Here is the search for a volume per atom of 29.4 Å³, within 0.8 Å³, among 15 crystals of space group I-4m2. The volume per atom was calculated for one candidate at a time, with PBEsol in VASP. We already have the mean atomic mass for all of them, as listed here.

| candidate | mean atomic mass (u) |
|---|---|
| Sc2GeTe2Se2 | 82.24 |
| ScPbSe2I | 107.40 |
| YFeNiSi2 | 51.92 |
| CaNiCuP2 | 44.85 |
| Li2MnCoO4 | 23.97 |
| Mg3Se2S | 43.82 |
| TiTaO4 | 48.80 |
| Zn2CdTe3 | 104.33 |
| HfTiO4 | 48.39 |
| GaGe | 71.18 |
| YNbSi2O8 | 30.50 |
| LaTi2TaO8 | 45.30 |
| Al2Ga2InAs5 | 68.28 |
| Al3Ga2In2As7 | 69.61 |
| Si3Ge5Pb2 | 86.18 |

I chose candidates with one trend in mind: in earlier results for crystals of space group I-4m2, those with a higher mean atomic mass tend to have a larger volume per atom.

I started with YNbSi2O8, which came out at 11.0 Å³. Being below the target, this pointed towards a higher mean atomic mass, so I took Sc2GeTe2Se2 next, with a mean atomic mass of 82.24 u, and got 25.6 Å³. Going by a straight line through the last two results, the target should lie at a mean atomic mass near 95.71 u. I chose Zn2CdTe3 (104.33 u), the closest of those not yet tried, and got 29.9 Å³. This crystal fits the target, so no further candidates needed checking.